Biaxial strain in the (10-10) plane needed for a given volume per atom in SiC (wurtzite)

The question here is at which biaxial strain in the (10-10) plane the volume per atom of SiC (wurtzite) reaches 10.14 Å³, within 0.02 Å³. It is answered with PBE+D3(BJ) calculations in Quantum ESPRESSO. For this question the available runs cover -2.25, -1.5, -0.75 and 0 % only.

The search begins at 0 %, where the result is 10.27 Å³. Given that stretching a crystal usually gives it more volume, a result that is too high calls for a move toward −1.5 %. The run there gives 10.01 Å³.

Taking a straight line through the previous two runs, the target falls at about −0.75 %, and the closest setting that can be used, −0.75 %, produces 10.14 Å³. With this the result falls inside the tolerance, so no further runs are needed.